Which biaxial strain in the (0001) plane brings the band gap of HfS2 (CdI2 type) to 2.251 eV, within 0.005 eV? Calculations with PBE0, done in Quantum ESPRESSO 7.5, settle this. Before these calculations, the structures had been relaxed with PBE+D3(BJ). Runs are possible only at -1.5, -1, -0.5 and 0 %.

The first run, at 0 %, gives 2.356 eV. Run 1 was at an end of the available range. The value was too high. The search continues on the one remaining side. Setting −1 % gives 2.283 eV. Drawing a straight line through the last two results points to about −1.44 %. The next run is at −1.5 %, the nearest possible. It gives 2.249 eV. This lies within the tolerance. The search is complete after three runs.

Each run described above appears in the table, in the order in which it was made.

| strain (%) | band gap (eV) |
|---|---|
| 0 | 2.356 |
| −1 | 2.283 |
| −1.5 | 2.249 |